Task: find which of 10 crystals of space group P4/nmm that contain nitrogen had a mean nearest-neighbour distance of 1.9835 Å, within 0.0080 Å. The mean nearest-neighbour distance was calculated with LDA in GPAW, one candidate at a time.

Listed below is the mean atomic mass of each candidate, known in advance.

| candidate | mean atomic mass (u) |
|---|---|
| TaWN | 126 |
| RuWN | 100 |
| ScGaN2 | 36 |
| ScInN2 | 47 |
| TaRuN | 99 |
| TiTaN | 81 |
| VRuN | 55 |
| TaMoN | 97 |
| ZrTaN | 95 |
| ScAlN2 | 25 |

Guide for the choice: in earlier results for crystals of space group P4/nmm that contain nitrogen, those with a higher mean atomic mass mostly also had a larger mean nearest-neighbour distance.

Started with TaRuN, which gave 2.0927 Å.

Since the value was too high, the next candidate needed a lower mean atomic mass. VRuN, at 55 u, was run and gave 1.9790 Å.

The value fell within the tolerance, so the search ended with this crystal.